The electron affinity of BiSbTe3 (single layer) should come to 4.397 eV, within 0.010 eV. The question is which strain along a shortest lattice vector under uniaxial stress achieves this. Runs with PBEsol in GPAW are used to find out. Settings are fixed in advance. They are 0, +1, +2 and +4 %, and runs are possible at these only.

At 0 %, the first calculation gives 4.367 eV.
No setting lies past the one used first. That first value was too low. The search can therefore move in one direction only. It moves to +1 %, which gives 4.433 eV.
Settings 0 % and +1 % are adjacent. One result lies above 4.397 eV and the other below. Neither falls within the tolerance. The search stops here. The nearest result is 4.367 eV, from 0 %. A straight-line estimate for the target is about +0.5 %.